Which of 13 crystals that contain indium has a Young's modulus of 216.55 GPa, within 6.00 GPa? This is answered by calculating the Young's modulus of one candidate at a time, with PET-OMat-S in UPET 0.3.1. The following table collects the formation energy of the candidates, as found in earlier calculations.

| candidate | formation energy (eV/atom) |
|---|---|
| Al2In3BN6 (P31m) | −0.3528 |
| In2Ni2Bi (P3m1) | −0.0127 |
| ScInCu2 (Heusler) | −0.3249 |
| YIn2N3 (P-3m1) | −0.4312 |
| InTlCu2Se2S2 (P-4) | −0.3461 |
| AlGa2In2P5 (I-4m2) | −0.3706 |
| GaIn2As3 (I-4m2) | −0.2501 |
| AlIn5As3N3 (P3m1) | 0.0371 |
| Ga3In3As4P2 (Cm) | −0.2637 |
| AlGaInSb3 (Cc) | −0.1253 |
| InNiCu2 (P4/mmm) | −0.0281 |
| In5Sb2As2P (Cm) | −0.1659 |
| In4Sb2AsP (R3m) | −0.1330 |

Within crystals that contain indium, previous results show an opposite trend between the two properties: as the formation energy increases, the Young's modulus mostly decreases. The next candidate is chosen with this in mind. The first candidate is AlIn5As3N3, and its Young's modulus comes out as 73.45 GPa. That is below the target. The next candidate therefore has a lower formation energy: Al2In3BN6, at −0.3528 eV/atom, which gives 203.66 GPa. Drawing a straight line through the last two points gives a formation energy of roughly −0.3914 eV/atom for the target, and the nearest remaining candidate, AlGa2In2P5 (−0.3706 eV/atom), yields 98.48 GPa. AlGa2In2P5 did not follow the rule of thumb: its result lies further from the target. The formation energy is therefore not all that matters. The search goes on. To bring the result up, the search picks a crystal with a lower formation energy: YIn2N3 (−0.4312 eV/atom). It gives 215.67 GPa. The search stops here, since this crystal is the one that was looked for.